# The strain along [0001] under uniaxial stress at which ZnW6SiSe6 (P-6) reaches a target density

Which strain along [0001] under uniaxial stress yields a density of 10.128 g/cm³ (within 0.005 g/cm³) for ZnW6SiSe6 (P-6)? We answer with PBE calculations in GPAW. Runs are possible at 0, +0.75, +1.5 and +2.25 %, and at no other setting.

A first run at 0 % returns 10.153 g/cm³. We know that stretching a crystal usually lowers its density. With the current value too high, this points to +1.5 %, which yields 10.096 g/cm³. A linear estimate puts the target at about +0.66 %. The closest available setting is +0.75 %, which yields 10.128 g/cm³. We accept this result, since it falls within the tolerance around the target 10.128 g/cm³. The search ends after three runs.